We have 15 crystals that contain germanium and want one with a minimum direct gap of 3.2 eV, allowing 0.1 eV. Calculations with PBE in Quantum ESPRESSO 7.5 are made for one candidate at a time. Earlier calculations give the following values of mean nearest-neighbour distance for the candidates.

```
candidate     structure  mean nearest-neighbour distance (Å)
InGe2SbTe5           Cm                                 2.81
ZnGeO3              R3c                                 1.92
In6PtGe2O9        Fm-3m                                 2.06
Cu2GeO2            C2/c                                 1.90
Si4GeSn           I-4m2                                 2.43
GeO2               Pa-3                                 1.95
ZrZn4Si2GeN8         P1                                 1.87
HfGeSn2O8            Cm                                 2.00
ZrGeO4           Pmn2_1                                 1.96
Y2Ge2O7           Fd-3m                                 2.00
TiBe2GeO6            R3                                 1.66
Ti3GeO8              C2                                 1.79
Ge6Te3Se2S         C2/m                                 2.84
Ge2SnN4             R3m                                 2.00
ZrGeO4           P2_1/c                                 1.95
```

To choose the next candidate, we use a trend seen in earlier results for crystals that contain germanium: where the mean nearest-neighbour distance is larger, the minimum direct gap is mostly smaller. Our first candidate, Si4GeSn, has a minimum direct gap of 0.3 eV. Since we are below the target, we choose a crystal with a smaller mean nearest-neighbour distance. TiBe2GeO6, at 1.66 Å, gives 3.2 eV. This is the crystal we were looking for, and the search ends here after two runs.